# The volume per atom of SnS2 (CdI2 type) as a function of share of S replaced by Se

The goal is a volume per atom of 23.12 Å³ for SnS2 (CdI2 type), within 0.20 Å³. We vary the share of S replaced by Se and calculate with PBE+D3(BJ) in CP2K. Calculations are available only at 0, 16.7, 66.7, 83.3 and 100 %.

The first run, at 83.3 %, gives 25.26 Å³. This is too high. One run does not show which way to go. A second run at 100 % gives 25.79 Å³.

A straight line through the last two points meets the target near 16 %. We take 16.7 %, the nearest setting, which gives 23.06 Å³. This is within the tolerance of the target, so the search stops.